Out of 14 crystals of space group Pm-3m that contain sulfur, we want the one with a longitudinal speed of sound of 4.038 km/s, give or take 0.100 km/s. Each candidate gets its own PET-OMAD-S run in UPET 0.3.1. For each candidate we already know the mean atomic mass. Here it is:

| candidate | mean atomic mass (u) |
|---|---|
| Sr3CaS4 | 53.90 |
| Na8Se3S | 37.74 |
| La3PbS4 | 94.02 |
| La4Se3S | 103.08 |
| Sc4S3N | 36.25 |
| Sc4SN3 | 31.74 |
| Ca3MgS4 | 34.10 |
| Cd3PbS4 | 84.08 |
| YSc3S4 | 44.00 |
| Ba4SeS3 | 90.56 |
| Y4Se3S | 78.07 |
| Sr4SeS3 | 65.70 |
| Sc3PbS4 | 58.79 |
| Y3ScS4 | 54.99 |

For crystals of space group Pm-3m that contain sulfur, a higher mean atomic mass mostly goes with a lower longitudinal speed of sound. That is what earlier results show. So it guides our choice. First candidate: YSc3S4. Result: 6.535 km/s. That's above the target. We go for a higher mean atomic mass: Cd3PbS4, with 84.08 u. Result: 4.062 km/s. Good. This is the crystal we wanted.